For NbN (rock salt), the pressure is changed until the shortest interatomic distance is 2.149 Å, within 0.005 Å. All runs are done with r2SCAN in the unnamed plane-wave code. Only the values -2, -1, 0, 1.8, 4.2, 9, 18, 30, 45 and 60 GPa can be sampled in the calculations.

The starting point is 0 GPa. It gives 2.206 Å. The value so far is too high. We know that pressure usually brings the atoms closer together. The next run therefore used 1.8 GPa. It gave 2.202 Å. From a straight line through the last two points, the target lies at about 25.6 GPa. The run at 30 GPa gives 2.149 Å. The value is within the tolerance. No further runs are needed. The search took three runs.